For AlFe (CsCl type), the biaxial strain in the (001) plane is sought that yields a maximum zone-centre phonon frequency without LO shift of 335.8 cm⁻¹, with a tolerance of 1.0 cm⁻¹. Answers are obtained from PBE calculations carried out with VASP 6.6.1. Calculations could be carried out only at -1.2, 0, +1.2 and +2.4 %.

At -1.2 %, the first result is 356.5 cm⁻¹. A result that is too high at the outermost setting leaves only one direction open. The subsequent run therefore used 0 %, for which the value was 346.4 cm⁻¹. The straight line through the preceding two runs meets the target at roughly +1.3 %. At the nearest available setting, +1.2 %, the result is 341.1 cm⁻¹. A straight line through the last two runs reaches the target at approximately +2.4 %. The nearest available setting, +2.4 %, gives 335.3 cm⁻¹. This value lies within the tolerance, and the search therefore ends after four runs.